For InSe (P-6m2), we look for the biaxial strain in the (0001) plane that gives a mean nearest-neighbour distance of 2.6376 Å, to within 0.0020 Å. Each run is a PBE+D3(BJ) calculation in GPAW 26.7.0. We can carry out runs at -2, -1, 0, +1 and +2 % and at no other settings.

The first run, at 0 %, gives 2.6552 Å. So far the value is too high. Physics gives a clear hint here: stretching a crystal usually moves its atoms apart. Following that hint, we move to −1 % and obtain 2.6461 Å. A straight line through the last two runs reaches the target at about −1.9 %. The nearest setting available is −2 %, which gives 2.6373 Å. The search is finished, since this value is close enough to 2.6376 Å. It took three runs.